For GeS (P2_1/m), the lattice parameter b depends on share of Ge replaced by Pb. Which value gives 3.64 Å, within 0.01 Å? r2SCAN+rVV10 calculations in the unnamed plane-wave code decide. Each run must use one of the listed settings. These are 0, 4.17, 6.25 and 12.5 %.

Run one is at 4.17 %. It yields 3.66 Å.

Above target. To learn which way to move, a second run is made at 0 %. It gives 3.64 Å. The result matches 3.64 Å within the tolerance. We stop here.